To find a crystal among 15 crystals that contain yttrium whose elastic constant C11 equals 381.23 GPa within 10.00 GPa, we calculated the elastic constant C11 candidate by candidate using PET-OMAD-S+D3(BJ) in UPET. The following table gives, for each candidate, the volume per atom known from earlier calculations.

```
candidate  structure  volume per atom (Å³)
YScAl2N4        R-3m                10.225
YSc2N3         P-3m1                11.872
YSc2In2N5        R3m                12.021
YAl2InN4         R3m                10.594
YAl4N5          I4/m                 9.501
YScAl2N4       P-42m                12.786
YSc6N7          R-3m                11.287
Y2Al5InN8       R-3m                10.050
YSc2InN4       I-4m2                12.042
YSc2InN4        P4mm                12.062
YScGa2N4        R-3m                10.765
YScCl6            R3                26.007
YAgSe2          P3m1                24.309
YInB2N4          R3m                10.635
Y3Sc2InN6      P-3m1                12.613
```

Among crystals that contain yttrium, earlier results indicate that a larger volume per atom is mostly accompanied by a lower elastic constant C11. This relation was used to select the next candidate. The first candidate, YAl4N5, gives an elastic constant C11 of 483.68 GPa. The value exceeds the target, and we therefore selected YScAl2N4 (P-42m), whose volume per atom of 12.786 Å³ is larger. Its calculation gives 226.45 GPa. Going by a linear estimate through the last two results, the target lies at a volume per atom near 10.809 Å³. Among the remaining crystals, YScGa2N4 is closest with 10.765 Å³, and it gives 372.05 GPa. This crystal is therefore the one sought, and the search ended after three runs.